For HfB2 (P6/mmm), we look for the share of Hf replaced by Al that brings the lattice parameter a to 2.999 Å, within 0.006 Å. The runs are done with PBEsol in VASP. Runs can only be done at 0, 25, 50, 75 and 100 %. Nothing in between is available.

At 50 %, the first calculation yields 3.067 Å. The value is above the target. To find the direction, a second run is made at 100 %, giving 2.998 Å. This lies within the tolerance, and the search ends. Between the runs, interpolation gives about 99.3 % as the point of exactly 2.999 Å.